Goal: find, among 9 crystals of space group I4/mmm, one with a formation energy of −0.65 eV/atom (±0.02 eV/atom). Each candidate is calculated in turn with rVV10 in the unnamed code. The volume per atom of every candidate is already known from previous calculations:

```
candidate	volume per atom (Å³)
Ti2Te2C	23.03
Au5HI4	31.87
Ti2Se2C	19.81
BaMg2Ge2	25.51
Au5HBr4	27.46
Au5HCl4	24.35
CoPd5I2	20.80
Tl4BiSb3	31.51
Ti2CS2	17.94
```

Going by past results for crystals of space group I4/mmm, those with a larger volume per atom mostly show a higher formation energy, and the candidate is chosen accordingly.

The first candidate is Au5HCl4, with a formation energy of −0.04 eV/atom.

Too high. A smaller volume per atom should help, so Ti2CS2 (17.94 Å³) comes next and yields −0.83 eV/atom.

Joining the last two results by a straight line, the target falls at a volume per atom of about 19.40 Å³. Next is Ti2Se2C, at 19.81 Å³: −0.66 eV/atom.

This crystal fits, so the search stops.